The goal is a lattice parameter a of 5.1081 Å for SnO2 (Pa-3), within 0.0030 Å. We vary the share of Sn replaced by Zr and calculate each setting with rigid-ion Morse in LAMMPS. Only 0, 25, 50 and 75 % are available as settings for the runs.

We start at 75 % and get 5.1708 Å. Our first run sits at an extreme setting, and its value comes out too high. Only settings on one side remain, so we try 50 % next, which gives 5.1487 Å. From the last two runs, a linear estimate gives about 4 %. The nearest setting we can use is 0 %, and it gives 5.1088 Å. This meets the target of 5.1081 Å within the tolerance, which ends the search after three runs.

For reference, the next table shows each run from this page in the order in which it was made.

```
share replaced (%)   a (Å)
75                  5.1708
50                  5.1487
0                   5.1088
```